The search covers 11 crystals that contain manganese for a degree of spin polarisation near the Fermi level of 57.23 % ± 2.00 %. Each candidate is calculated separately with LDA in Quantum ESPRESSO. All structures had been relaxed with PBEsol before these calculations.

The candidates, with their known mean atomic mass:

| candidate | structure | mean atomic mass (u) |
|---|---|---|
| MnCu2Sb | Heusler | 75.95 |
| MnFePd6 | P4/mmm | 93.66 |
| Mn2Co3Pt3 | Pmm2 | 108.99 |
| MnFeNi6 | P4/mmm | 57.87 |
| Mn2Ni4AuPd | Pmmm | 81.00 |
| Mn3Ni3AsP2 | P-6 | 53.08 |
| MnFePt6 | P4/mmm | 160.16 |
| MnCoB2 | Pmn2_1 | 33.87 |
| MnCoNi6 | P4/mmm | 58.25 |
| MnNi | CsCl type | 56.82 |
| MnNi2Pt3Ru2 | Cmmm | 119.96 |

Earlier results for crystals that contain manganese show that those with a higher mean atomic mass mostly have a lower degree of spin polarisation near the Fermi level. This guides the choice of the next candidate.

1. The search starts with MnFeNi6: degree of spin polarisation near the Fermi level is 26.98 %.
2. The result is below target. Next is Mn3Ni3AsP2, with a lower mean atomic mass of 53.08 u, giving 63.22 %.
3. To bring the value down, MnNi (mean atomic mass 56.82 u, so higher) is tried: 58.03 %.

This is close enough to 57.23 %. The crystal sought has been found after three runs.